Using MACE-MPA-0 in MACE, we went through 16 crystals that contain molybdenum one candidate at a time, looking for one with a density of 10.796 g/cm³, within 0.300 g/cm³. Below, the candidates are listed together with their known mean atomic mass.

| candidate | mean atomic mass (u) |
|---|---|
| NbMo3N4 (P-6m2) | 54.60 |
| WMo (C2/m) | 139.90 |
| ReWMo2As4P4 (P1) | 82.13 |
| Hf3Nb2MoN6 (P-3m1) | 75.11 |
| RuMo (P-3m1) | 98.51 |
| ReMoO5 (Cc) | 51.74 |
| TiCo3Ru3Mo (P4mm) | 77.98 |
| Au4Mo (C2/m) | 176.77 |
| VMoP2 (P-6m2) | 52.21 |
| Fe3Mo (Cu3Au type) | 65.87 |
| Ba2MoGeO6 (P4/mmm) | 53.92 |
| V2RuMo (Heusler) | 74.73 |
| TiMoCN (Pm) | 42.46 |
| WMo5N6 (C2/m) | 62.30 |
| MnMoGe2 (P2_1) | 74.04 |
| TiMoCN (P3m1) | 42.46 |

Earlier work on crystals that contain molybdenum shows that their mean atomic mass and density mostly rise together: a higher mean atomic mass tends to mean a higher density. This informs our choice.

Calculating ReMoO5 first, we find a density of 7.058 g/cm³.

The value lies below the target, so we move to RuMo, whose higher mean atomic mass of 98.51 u should help. It gives 10.968 g/cm³.

The result falls within the tolerance, so this is the crystal the search was after.